Searching films that contain hydrogen for a given electron affinity

Which of 14 films that contain hydrogen has an electron affinity of 0.90 eV, within 0.20 eV? Candidates are calculated one by one with r2SCAN in VASP. All crystals were relaxed with PBE first.

Known from earlier calculations, the band gap values of the candidates are as follows.

| candidate | crystal structure | film | band gap (eV) |
|---|---|---|---|
| Sr3H4Br2(111) | – | 10 Å, Br at the surface | 2.4 |
| Ge3H(0001) | – | 10 Å, H-capped, H at the surface | 0.4 |
| Ca2HF3(111) | – | 13 Å, H at the surface | 5.1 |
| Sn3H(110) | – | 14 Å, H-capped, H at the surface | 0.2 |
| KBH4(110) | F-43m | 9.5 Å | 6.1 |
| Ge4H(0001) | – | 13 Å, H-capped, H at the surface | 0.2 |
| CaHF(110) | half-Heusler | 11.6 Å | 4.6 |
| MgH2(001) | rutile | 12.0 Å | 4.0 |
| Sr3H4Cl2(111) | – | 10 Å, Cl at the surface | 2.4 |
| Sr2H3I(11-20) | P-3m1 | 8.5 Å | 3.1 |
| Li2HIO(001) | Pnma | 6.6 Å | 4.6 |
| K2HCl(11-20) | R-3m | 8.6 Å | 3.6 |
| Si3H(111) | – | 10 Å, H-capped, H at the surface | 1.4 |
| CsH(110) | CsCl type | 13.6 Å | 2.6 |

In earlier results on films that contain hydrogen, band gaps and electron affinities mostly move in opposite directions: a larger band gap, a smaller electron affinity. That guides the choice.

1. Sn3H(110) comes first, with an electron affinity of 4.44 eV.
2. Above target, so MgH2(001) is chosen for its larger band gap of 4.0 eV. It yields 1.73 eV.
3. The last two points suggest, on a straight line, a band gap of about 5.2 eV. With 5.1 eV, Ca2HF3(111) is the closest remaining choice, giving 1.17 eV.
4. A straight line through the last two results puts the target at a band gap of about 5.6 eV. Closest among those left is KBH4(110) (6.1 eV), which gives 0.71 eV.

With this result, the crystal sought is identified.